Setting the mean nearest-neighbour distance of GeSn4C3 (P3m1) by adjusting the strain along [0001] under uniaxial stress

The task is to find the strain along [0001] under uniaxial stress that brings the mean nearest-neighbour distance of GeSn4C3 (P3m1) to 2.2656 Å within 0.0008 Å. I use rev-vdW-DF2 in VASP for each run. The settings available to me are -1.5, -0.75, 0, +0.75 and +1.5 %, and nothing in between.

My first calculation is at 0 %, and the result is 2.2588 Å. +0.75 % is the next setting I try, because the value is too low and stretching a crystal usually moves its atoms apart. It yields 2.2616 Å. I draw a straight line through the last two results. It meets the target near +1.82 %, so I run at +1.5 %, the closest setting, and get 2.2652 Å. This satisfies the tolerance, so no further run is needed.